# InP (zinc blende): setting the mean nearest-neighbour distance by adjusting the biaxial strain in the (001) plane

The aim was a mean nearest-neighbour distance of 2.576 Å for InP (zinc blende), within 0.002 Å, by adjusting the biaxial strain in the (001) plane. All runs were PBE calculations in ABINIT. The set-up only allows runs at -2, -1, 0, +1 and +2 %, so I can't check any intermediate values.

I started at 0 %, which gave 2.583 Å.

Because stretching a crystal usually moves its atoms apart, a value that is too high tells you which side of the range to search. I therefore went to −2 % and got 2.567 Å.

A straight line through the last two runs reaches the target at about −0.9 %. The nearest available setting is −1 %, which gave 2.575 Å.

That falls within the tolerance, so no further runs were needed.